Find one of 14 crystals of space group C2/m whose mean nearest-neighbour distance is 2.5775 Å, within 0.0300 Å. You compute the candidates one after another using LDA in SIESTA 5.4.2.

Here is the known mean atomic mass of each candidate.

```
candidate   mean atomic mass (u)
NbNO                          41
Cs5KCl6                       76
TiPtSe4                       93
TiO                           32
ZrTi2VC4                      36
Zr3HfSe8                      90
Hf3SiSe8                     100
Sc2Sn2O7                      40
ZrHfTe2Se2                   114
SiO2                          20
ZrPtSe2S2                     85
Ti2VCN2                       31
HfWSi4                        79
Al4CuRh                       46
```

For crystals of space group C2/m, previous calculations show that mean atomic mass and mean nearest-neighbour distance mostly rise together. A higher mean atomic mass thus points to a larger mean nearest-neighbour distance, and we choose accordingly.

You start with ZrHfTe2Se2, which gives 2.7021 Å.

Too high, so you choose Hf3SiSe8, whose mean atomic mass is lower at 100 u. The calculation gives 2.5480 Å.

The value is close enough to 2.5775 Å, so this crystal is the answer.